Which of 8 crystals that contain tin has a density of 4.85 g/cm³, within 0.10 g/cm³? Candidates were calculated one at a time using PET-MAD-S 1.6 in UPET 0.3.1. The table below gives the known mean atomic mass for every candidate.

```
candidate   structure  mean atomic mass (u)
Ge4SnPb3         Amm2                128.85
Ge3SnSe8          P-4                 80.70
Si4SnC           Imm2                 40.51
Si2GeSn2          R3m                 73.24
In3Sn           Fm-3m                115.79
K2SnAs2          Ibam                 69.35
GeSnSb4Se8         Cm                 93.58
SiGeSn2         P-4m2                 84.53
```

Earlier results for crystals that contain tin showed that those with a higher mean atomic mass mostly had a higher density. This trend was used to choose the next candidate.

Si2GeSn2 was calculated first. Its density came out at 4.60 g/cm³. To bring the value up, a higher mean atomic mass was needed. Ge3SnSe8, at 80.70 u, was calculated and returned 4.63 g/cm³. Too low. The next candidate, SiGeSn2, had a higher mean atomic mass (84.53 u) and gave 4.98 g/cm³. Result: no crystal found. The rule used for the search, together with the results obtained, indicated a mean atomic mass between 80.70 u and 84.53 u. None of the candidates not yet tried lay within those limits. The closest was SiGeSn2, at 4.98 g/cm³. In total, three runs were made.